For ZnAlGaS4 (I-4), the biaxial strain in the (001) plane is varied until the mean nearest-neighbour distance comes within 0.0010 Å of 2.2704 Å. All runs use r2SCAN in VASP 6.6.1. Calculations can be run at -2.4, -1.2, 0, +1.2 and +2.4 % and at no other settings.

First run: 2.2663 Å at -2.4 %. The value so far is too low. It is known that stretching a crystal usually moves its atoms apart. The next setting is therefore -1.2 %. It gives 2.2711 Å. The result meets the target within the tolerance. No further runs are needed.